For GeSe2 (I-42d), the question was at which biaxial strain in the (110) plane its volume per atom would equal 28.822 Å³, to within 0.090 Å³. Runs with r2SCAN in the unnamed code were made to answer it. Runs were possible at -3, -1.5, 0, +1.5 and +3 % and at no intermediate or further settings.

The first value obtained, at 0 %, was 28.197 Å³. Because stretching a crystal usually gives it more volume, and the value obtained so far was too low, the appropriate next setting was +1.5 %. It gave 28.626 Å³.

Since the last step had not gone far enough, the search continued in the same direction to +3 %, which gave 29.092 Å³. For +1.5 % and +3 %, two neighbouring settings, the results enclosed the target of 28.822 Å³ without either coming within the tolerance. I therefore recorded +1.5 % as the closest, with 28.626 Å³. Along a straight line between the two results, the target was reached at about +2.1 %.